### Search over share of Se replaced by Te for a wanted lattice parameter b of In4Se3S (single layer)

Which share of Se replaced by Te gives In4Se3S (single layer) a lattice parameter b of 7.41 Å within 0.02 Å? Runs with MACE-MPA-0 in MACE answer this. Runs are possible only at 0, 33.3, 66.7 and 100 %.

The first run, at 33.3 %, gives 7.14 Å.
The value is too low, and the direction is not yet known. A second run at 66.7 % gives 7.27 Å.
Right direction, not far enough. Next 100 %: 7.40 Å.
The search is complete after three runs, as this result lies within tolerance.